Required share of Br replaced by Cl for a given volume per atom of CsSnBr3 (Pnma)

This memo records a search for the share of Br replaced by Cl at which CsSnBr3 (Pnma) reaches a volume per atom of 37.4 Å³, give or take 0.2 Å³. All runs use r2SCAN in the unnamed code. I can run the calculation at 0, 16.7, 58.3, 91.7 and 100 % and at no other setting.

The first run, at 16.7 %, gives 36.7 Å³.

That is too low, and one run does not tell me which direction to go, so I tried 0 % next. It gives 37.4 Å³. The result is within tolerance of the target, so no further runs are needed. Total: two runs.